### A search over crystals of 5 elements for a given band gap

We search 9 crystals of 5 elements for one whose band gap equals 1.1 eV within 0.1 eV. Each candidate requires a calculation with LDA, carried out in VASP 6.6.1. The geometries entering these calculations come from an earlier relaxation with PBE.

The following table gives the known mean atomic mass of every candidate.

| candidate | mean atomic mass (u) |
|---|---|
| Mn3Co3SbAsP (P-6) | 63.3 |
| KCaCO3F (P-6m2) | 22.6 |
| Ba3ZrTiSnO9 (Amm2) | 54.3 |
| ZrTa2Nb2WN6 (P-6) | 75.6 |
| ZrTi2TaVN5 (Imm2) | 48.9 |
| SiGe3C2S2O2 (P1) | 36.6 |
| ScInSiGeO7 (P1) | 33.9 |
| Hf2Sn2TeSe2S5 (P1) | 86.7 |
| BaSrTiRuO6 (F-43m) | 47.0 |

Since earlier results for crystals of 5 elements show that a higher mean atomic mass mostly comes with a smaller band gap, the candidates are chosen with this in mind. Starting with KCaCO3F, the band gap is found to be 4.0 eV. The result exceeds the target. The next candidate therefore has a higher mean atomic mass: Mn3Co3SbAsP (63.3 u), which gives 0.0 eV. A linear estimate from the last two results suggests a mean atomic mass of about 52.1 u. The closest remaining candidate is Ba3ZrTiSnO9, at 54.3 u, which yields 2.5 eV. After three runs, the search ends without a match. The results so far, together with the rule that guided the search, place the wanted crystal at a mean atomic mass between 54.3 u and 63.3 u, yet none of the remaining candidates falls within that interval. The closest result was obtained for Mn3Co3SbAsP, at 0.0 eV.